Calculations with MACE-MPA-0 in MACE 0.3.16 were performed for one candidate at a time, in order to identify among 11 crystals that contain chromium one whose volume per atom is 10.244 Å³, within 0.200 Å³.

Known values of mean atomic mass for the candidates are given in the table.

| candidate | mean atomic mass (u) |
|---|---|
| MnCrSe2 (P-3m1) | 66.22 |
| CrWSi4 (C2/m) | 58.03 |
| CrC (WC type) | 32.00 |
| TiCrC2 (P4/mmm) | 30.97 |
| HfNbCrN3 (P3m1) | 60.90 |
| CrAlCoSb (P2_1) | 64.92 |
| Cr2C (P-31m) | 38.67 |
| HfCr5CN5 (P3m1) | 43.38 |
| Cr2AlCo (F-43m) | 47.48 |
| Nb3Cr3Si2 (R32) | 61.36 |
| ZrCrMoN3 (P3m1) | 46.87 |

Among crystals that contain chromium, a higher mean atomic mass has been found in earlier results to go mostly with a larger volume per atom, and the choice of candidates was guided accordingly.

A value of 14.825 Å³ was obtained for the first candidate, CrAlCoSb.

The target having been exceeded, ZrCrMoN3 was chosen for its lower mean atomic mass of 46.87 u. Its calculation gave 10.358 Å³.

The search was accordingly concluded, this crystal being the one that was looked for.